Finding the biaxial strain in the (001) plane at which C (diamond) reaches a target isotopically pure lattice thermal conductivity at 300 K

For C (diamond), the biaxial strain in the (001) plane is sought at which the isotopically pure lattice thermal conductivity at 300 K comes to 3532.2 W/(m K), with a tolerance of 50.0 W/(m K). Each run is a PBEsol calculation in VASP. Calculations are available only at -2, -1, 0, +1 and +2 %.

Beginning at 0 %, the calculation returns 3265.2 W/(m K). The result lies below the target. To find out which way to move, a second run is made at -1 %, giving 3507.0 W/(m K). The result is close enough to 3532.2 W/(m K) to lie within the tolerance, so the search stops here.